Finding the strain along [0001] under uniaxial stress that gives Al5In3N8 (P3m1) a chosen mean nearest-neighbour distance

For Al5In3N8 (P3m1), the mean nearest-neighbour distance should reach 1.9492 Å, give or take 0.0020 Å. The setting varied is the strain along [0001] under uniaxial stress, and each run uses PBEsol in VASP. Runs are available only at the following settings: 0, +1.5, +3 and +4.5 %.

The search starts at +3 %, which gives 1.9599 Å.

The value so far is too high. Since stretching a crystal usually moves its atoms apart, the next setting to try is 0 %, and it gives 1.9404 Å.

A linear estimate from the last two runs points to about +1.4 %. The run is made at +1.5 %, the nearest available setting, and yields 1.9495 Å.

This is close enough to 1.9492 Å, so no further runs are needed.